The aim is to identify, among 12 crystals that contain silver, a crystal with a shear modulus of 20.13 GPa within 1.00 GPa, calculating the shear modulus of one candidate after another with PET-OMAD-S in UPET 0.3.1. Values of the formation energy from earlier calculations are available for all candidates and are shown below.

| candidate | structure | formation energy (eV/atom) |
|---|---|---|
| K3NaAg8S6 | Cm | -0.474 |
| GaAg6Sb | Pmm2 | 0.005 |
| AlAgSiSe4 | I-4 | -0.512 |
| Ag3Pd | Cu3Au type | -0.041 |
| CuAg2Sn | Pmm2 | 0.014 |
| Mg3CuAg4 | C222 | -0.141 |
| Ta2AgRu | I4/mmm | 0.074 |
| Y3InAg2 | P-3m1 | -0.418 |
| Cu6Ag | C2/m | 0.049 |
| MgInAg2 | Heusler | -0.178 |
| La2Al6AgAu | P4mm | -0.503 |
| Ti2CuAg | P4/mmm | -0.017 |

Among crystals that contain silver, a higher formation energy has generally gone together with a higher shear modulus in earlier results, which helps to decide which candidate to try. Starting with Y3InAg2, the calculation gives 24.24 GPa. That is too high, so a crystal with a lower formation energy is chosen next: La2Al6AgAu, whose formation energy is -0.503 eV/atom. It gives 39.43 GPa. The result for La2Al6AgAu moved away from the target, against the rule of thumb, so the formation energy is clearly not all that counts. The search continues nonetheless. To bring the result down, a crystal with a lower formation energy is needed, and AlAgSiSe4, with a formation energy of -0.512 eV/atom, gives 20.06 GPa. With this the result falls inside the tolerance, which identifies the crystal that was looked for.